At which biaxial strain in the (001) plane does Sr2ZrSnO6 (I4/m) attain a band gap of 4.055 eV, within a tolerance of 0.010 eV? Calculations with PBEsol in CP2K 2026.2 are used to answer this. The crystal structures used in these calculations had previously been relaxed with r2SCAN. The set of admissible settings is restricted to -0.75, 0, +0.75 and +1.5 %.

The search begins at 0 %, where the result is 4.117 eV. This is too high. Since a single run does not show in which direction to move, a second run is made at +1.5 %, giving 3.981 eV.

From the last two points, a linear estimate puts the target at roughly +0.68 %. Using +0.75 %, the nearest available setting, the calculation gives 4.049 eV. This value agrees with the target of 4.055 eV within the tolerance, so no further run is required.